Goal: find the share of Si replaced by Ge that gives W2MoSi6 (C222) a formation energy of -0.3371 eV/atom, to within 0.0200 eV/atom. Each run is a PBE calculation in VASP. The search is limited to 0, 16.7, 50, 83.3 and 100 %. Runs at other settings are not possible.

The first run, at 50 %, gives -0.0969 eV/atom. The value is too high, but the direction is not yet known. A second run at 100 % gives 0.0743 eV/atom. This step moved away from the target. A run at 16.7 %, on the opposite side, gives -0.2502 eV/atom. That is closer, but not there yet. Going further, to 0 %, gives -0.3372 eV/atom. That matches -0.3371 eV/atom within the tolerance, and the search is done.